The question here is which of 12 crystals of space group P3m1 has a mean nearest-neighbour distance of 1.78 Å to within 0.03 Å. We calculate the mean nearest-neighbour distance candidate by candidate with SevenNet-l3i5, using SevenNet.

The mean atomic mass of each candidate is already available, as the following table shows.

| candidate | mean atomic mass (u) |
|---|---|
| In2AsP | 83.88 |
| ZnCd5Se3S3 | 80.04 |
| Mg2SeS | 39.91 |
| YbMg2BiSb | 110.48 |
| CrW3MoN5 | 76.95 |
| TiTa2Nb5C4 | 76.86 |
| CoCuAgPd | 84.19 |
| Si7C9 | 19.04 |
| YAlO3 | 32.78 |
| Ge2Sn | 87.99 |
| ZnSiN2 | 30.37 |
| Si2SnC3 | 35.15 |

In earlier results for crystals of space group P3m1, candidates with a higher mean atomic mass mostly also had a larger mean nearest-neighbour distance, so we let the mean atomic mass steer the search. First in line is ZnCd5Se3S3. Its mean nearest-neighbour distance is 2.57 Å. Since the value is too high, the next candidate should have a lower mean atomic mass. We chose Si7C9, with 19.04 u, and found 1.76 Å. That result lies within the tolerance, which makes this crystal the one sought. The search took two runs in total.